## Crystals that contain calcium: locating a target band gap

Among 8 crystals that contain calcium, which has a band gap of 1.02 eV, within 0.04 eV? We calculate the band gap for one candidate after another with vdW-DF in SIESTA. The geometries used here come from an earlier relaxation with r2SCAN.

The table lists the known mean atomic mass of every candidate.

| candidate | structure | mean atomic mass (u) |
|---|---|---|
| CaVO3 | Cmcm | 27.8 |
| SrCaSn2Se6 | Fm-3m | 83.9 |
| CaMgMo2N6 | Cm | 34.0 |
| Ca3V2O8 | C2/m | 26.9 |
| Ca4Bi2O | I4/mmm | 84.9 |
| CaIn2 | P6_3/mmc | 89.9 |
| SrCaSn2Se6 | P4/mmm | 83.9 |
| SrCaSn2Se6 | Imm2 | 83.9 |

The choice is guided by a trend seen in earlier results for crystals that contain calcium: a higher mean atomic mass mostly comes with a smaller band gap.

Start with SrCaSn2Se6 (Imm2). The result is 0.00 eV. The result falls short of the target. We therefore choose CaMgMo2N6, whose mean atomic mass is lower (34.0 u), and obtain 0.32 eV. The result is below target, so a lower mean atomic mass is called for. Ca3V2O8 has 26.9 u and comes out at 3.49 eV. The line through the two most recent results reaches the target near a mean atomic mass of 32.4 u. We take CaVO3 (27.8 u) and obtain 1.03 eV. This crystal is the one sought, and the search ends.